Target: a band gap of 1.6 eV, within 0.1 eV, among 16 crystals that contain scandium. Each candidate is calculated in turn with PBE in CP2K.

Earlier calculations give the formation energy of each candidate, listed below.

```
candidate	structure	formation energy (eV/atom)
ScInGeTe4	Cccm	-0.45
Sc3GaN4	Imma	-1.46
Sc8GaInN10	P-1	-1.48
YSc2InN4	P4mm	-1.26
Cs2LiScCl6	R-3m	-2.16
LaSc2BiO6	P4/mmm	-2.65
Sc4In2BN7	Imm2	-0.73
KScTi2O6	Amm2	-2.89
MgSc4ZnN4F4	F-43m	-2.12
ScZnCdCuS4	I-4	-0.97
ScAl2N3	I-4m2	-1.44
KScTaBiO6	P4mm	-2.14
La2YScO6	Pm	-3.39
LuScAl2O6	R32	-3.19
ScAl2GaN4	Pm	-1.19
Sc8AlInN10	P-1	-1.59
```

Among crystals that contain scandium, a higher formation energy has mostly gone with a smaller band gap in earlier results. The search uses this as a guide. First, Sc8GaInN10 is calculated: 0.6 eV. The value is below the target. A candidate with a lower formation energy, KScTaBiO6 at -2.14 eV/atom, gives 1.7 eV. This lies within tolerance, so this crystal is the one sought.